The search covers 13 point defects in crystals that contain tin, with a substitution energy of 1.969 eV, within 0.080 eV, as the aim. One candidate at a time is calculated with PET-OMat-S+D3(BJ) in UPET.

The distance to the site's neighbours of each candidate, known from earlier calculations, is listed below.

<table>
<tr><th>candidate</th><th>crystal structure</th><th>defect</th><th>mean distance to neighbours (Å)</th></tr>
<tr><td>MgCdSn2O6</td><td>R3</td><td>Sb-doped, cell of 40 atoms</td><td>2.33</td></tr>
<tr><td>Ge2SnO6</td><td>C2/c</td><td>Bi-doped, cell of 36 atoms</td><td>2.28</td></tr>
<tr><td>Rb2SnBr6</td><td>Fm-3m</td><td>Pb-doped, cell of 36 atoms</td><td>2.73</td></tr>
<tr><td>ZnSnP2</td><td>I-42d</td><td>V-doped, cell of 32 atoms</td><td>2.32</td></tr>
<tr><td>HfSn2SeS5</td><td>P3m1</td><td>Te-doped, cell of 36 atoms</td><td>2.87</td></tr>
<tr><td>MgSnO3</td><td>R-3</td><td>Ga-doped, cell of 40 atoms</td><td>2.06</td></tr>
<tr><td>HfSn4Se3S7</td><td>Cm</td><td>P-doped, cell of 30 atoms</td><td>2.60</td></tr>
<tr><td>ZrSn2S6</td><td>–</td><td>Sb-doped, sheet, cell of 27 atoms</td><td>2.60</td></tr>
<tr><td>Zn4GeSnO8</td><td>F-43m</td><td>Cd-doped, cell of 28 atoms</td><td>2.26</td></tr>
<tr><td>ZnSi2SnO7</td><td>C2</td><td>B-doped, cell of 33 atoms</td><td>1.48</td></tr>
<tr><td>PtSnS4</td><td>P-3m1</td><td>As-doped, cell of 24 atoms</td><td>2.50</td></tr>
<tr><td>Si4SnC5</td><td>I-4m2</td><td>As-doped, cell of 50 atoms</td><td>2.23</td></tr>
<tr><td>Sn3Se5S</td><td>P3m1</td><td>I-doped, cell of 36 atoms</td><td>3.06</td></tr>
</table>

Among point defects in crystals that contain tin, a larger distance to the site's neighbours has mostly come with a lower substitution energy in earlier results, which guides the selection. Starting with As-doped PtSnS4, the result is 0.822 eV. The result is too low, which points to a smaller distance to the site's neighbours. The next candidate is therefore Ga-doped MgSnO3, with a distance to the site's neighbours of 2.06 Å, and it gives 2.672 eV. A straight line through the two latest results suggests a distance to the site's neighbours near 2.23 Å. The remaining crystal closest to it is As-doped Si4SnC5 (2.23 Å), with a result of 1.986 eV. The crystal sought is thus found, its value meeting the target of 1.969 eV within the tolerance.